### BaZrAl2O6 (R32): pressure required for a given mean nearest-neighbour distance

For BaZrAl2O6 (R32), the pressure giving a mean nearest-neighbour distance of 1.974 Å, to within 0.003 Å, was sought through a series of calculations with rigid-ion Morse in LAMMPS 22 Jul 2025. At no setting other than 0, 3, 6 and 12 GPa was a run possible.

The search began at 0 GPa, where the calculation gave 2.001 Å. 6 GPa was tried next and gave 1.983 Å. It had been chosen because the value was too high and because pressure usually brings the atoms closer together. The result had moved toward the target without reaching it, so 12 GPa, further in the same direction, was tried next and gave 1.967 Å. Neither 6 GPa nor 12 GPa gave a result within the tolerance, although the two settings were neighbours and their results enclosed the target of 1.974 Å. Of the two, 12 GPa was closer, with 1.967 Å. The target would have been reached at about 9.4 GPa on a straight line between them.